**Search for the strain along [001] under uniaxial stress at which GaAlN2 (P-4m2) reaches a target volume per atom**

For GaAlN2 (P-4m2), the strain along [001] under uniaxial stress is varied until the volume per atom comes within 0.01 Å³ of 11.14 Å³, with each setting calculated in VASP at the PBE level. Calculations can be performed only at -3, -1.5, 0, +1.5 and +3 %.

Starting at 0 %, the first result is 11.20 Å³.

So far the result is too high. It is known that stretching a crystal usually gives it more volume. The search is therefore moved to -3 %, and 11.09 Å³ is obtained.

A linear estimate places the target at about -1.6 %. Since -1.5 % is the nearest setting available, the next run is made there, with a result of 11.14 Å³.

The target is thereby met within the tolerance, so no further runs are made.